This section records a search among 9 crystals of space group R-3m for one with an elastic constant C44 of 158 GPa, within 3 GPa. Each candidate was calculated in turn with PET-OMat-S in UPET.

The following table shows, for every candidate, the volume per atom known from earlier calculations.

\begin{tabular}{lr}
\hline
candidate & volume per atom (Å³) \\
\hline
Co2Cu2Ag & 12.74 \\
ZnAl4 & 16.22 \\
Fe3Ni2 & 11.45 \\
Mn2GaAg4Pb & 18.36 \\
HfNiSi4 & 15.68 \\
LiY3Hg2Pd2 & 24.60 \\
SiSn4 & 33.21 \\
Ta2Nb2WGe5 & 18.11 \\
Zr3HfN4 & 12.02 \\
\hline
\end{tabular}

I relied on a trend seen in earlier results for crystals of space group R-3m: where the volume per atom is larger, the elastic constant C44 mostly falls. A first run for SiSn4 gives 20 GPa. Too low, so I looked for a smaller volume per atom and took Zr3HfN4 (12.02 Å³). The result is 159 GPa. This crystal meets the target of 158 GPa, and I ended the search here.